The share of Ge replaced by Si at which the volume per atom of Ti2WGe6 (C222) equals 14.72 Å³ within 0.08 Å³ is sought. Calculations are carried out with PET-OMAD-S in UPET 0.3.1. Runs are restricted to the settings 0, 33.3, 50, 83.3 and 100 %.

The initial setting is 100 %, for which the calculation gives 13.57 Å³. With the first run made at a limit of the range and its value too low, settings on only one side are left for consideration. 50 % is selected next. The result is 14.38 Å³.

A linear estimate places the target at about 29 %. Since 33.3 % is the nearest setting available, the next run is made there, with a result of 14.67 Å³. The target is thereby met within the tolerance, so no further runs are made.